This section looks for the share of Zn replaced by Ag that brings the lattice parameter c of Ta4Zn5 (I4/mmm) to 3.519 Å within 0.006 Å. Each run is a PET-MAD-S 1.6 calculation in UPET. The settings we are able to run are 0, 6.67, 10 and 20 %, and no others.

Starting at 0 %, we obtain 3.560 Å.

The first run used the setting at one end of the range, and its result was already too high. That leaves only the settings on one side, so the next run uses 10 %, which gives 3.531 Å.

Still short of the target, though moving the right way. At 20 %, further along, the result is 3.502 Å.

No available setting hits the target. The settings 10 % and 20 % are neighbours, and 3.519 Å falls between their results without either coming close enough. The best we have is 10 %, which gives 3.531 Å. Interpolating linearly between them, the target would be reached at about 14.1 %.